## Search over biaxial strain in the (100) plane for a chosen density of Cd4Te3Se (Cm)

This section searches for the biaxial strain in the (100) plane at which Cd4Te3Se (Cm) has a density of 5.36 g/cm³, within 0.02 g/cm³. The runs use PET-OMat-S in UPET 0.3.1. The data set covers -2.4, -1.2, 0, +1.2 and +2.4 % and no intermediate settings.

The first run, at 0 %, gives 5.45 g/cm³. The value so far is too high. Since stretching a crystal usually lowers its density, the next run uses +1.2 %, which gives 5.37 g/cm³. With the target of 5.36 g/cm³ met within the tolerance, the search ends.